Calculations with PET-OMat-S in UPET are made for one candidate at a time, to find which of 12 crystals that contain titanium has a longitudinal speed of sound of 6.4 km/s within 0.1 km/s. Each candidate is listed below with its mean atomic mass, known in advance.

| candidate | mean atomic mass (u) |
|---|---|
| Ti2V2Si3Ge (Pm) | 44 |
| Ti2CuRu (P4mm) | 65 |
| TiNbMo2 (Imm2) | 83 |
| TiAl2Co (P4/mmm) | 40 |
| Zr2HfTiN4 (Pmm2) | 58 |
| TiTaSi (P3_212) | 86 |
| TiPdSi2 (P2_1/m) | 53 |
| Ti2Co2SiGe (P-6) | 52 |
| Ti3Cu (Pm-3n) | 52 |
| Y2TiCuO6 (P2_1/m) | 39 |
| Ti3Co3SiGe2 (P-62m) | 55 |
| TiNbCo4 (P4_122) | 63 |

Earlier results for crystals that contain titanium show that a higher mean atomic mass mostly goes with a lower longitudinal speed of sound. This is used to guide the choice.

A longitudinal speed of sound of 5.6 km/s is obtained for the first candidate, TiTaSi.

This is too low, so a crystal with a lower mean atomic mass is taken next: Ti2CuRu, with 65 u. It gives 5.6 km/s.

The result falls short of the target, and a candidate with a lower mean atomic mass is therefore chosen, namely Ti2V2Si3Ge (44 u). It yields 7.1 km/s.

Since the target has been exceeded, TiNbCo4 is chosen for its higher mean atomic mass of 63 u, and it gives 6.3 km/s.

This crystal is therefore the one sought, and the search is ended.